Among 9 crystals that contain iron, we look for one whose maximum instantaneous d-shell moment equals 2.444 μB within 0.040 μB. w2dynamics calculates the maximum instantaneous d-shell moment at the PBEsol+DMFT level for one candidate at a time. A prior r2SCAN relaxation fixes the structures used here. The calculations assume a paramagnet at 600 K.

The following table gives the maximum lasting d-shell moment of the candidates, taken from earlier calculations.

```
candidate           max. lasting moment of a d shell (μB)
ZrFeCo (Imma)                                       1.074
GaFe3 (Cu3Au type)                                  1.769
Al3Fe4 (I4/mmm)                                     1.557
FeSi2 (P4/mmm)                                      0.199
InFe6Pb5 (Imm2)                                     2.044
Fe3As (P6_3/mmc)                                    1.829
FePt3 (Cu3Au type)                                  2.920
Ca2TaFeO6 (P4/mmm)                                  4.599
FeSn2 (I4/mcm)                                      1.465
```

For crystals that contain iron, earlier results link a larger maximum lasting d-shell moment to a larger maximum instantaneous d-shell moment in most cases, and the search follows this trend.

First, GaFe3 yields 2.320 μB.

To raise the value, we pick a crystal with a larger maximum lasting d-shell moment, InFe6Pb5 at 2.044 μB. It gives 2.453 μB.

This crystal fits the target of 2.444 μB, and the search stops here.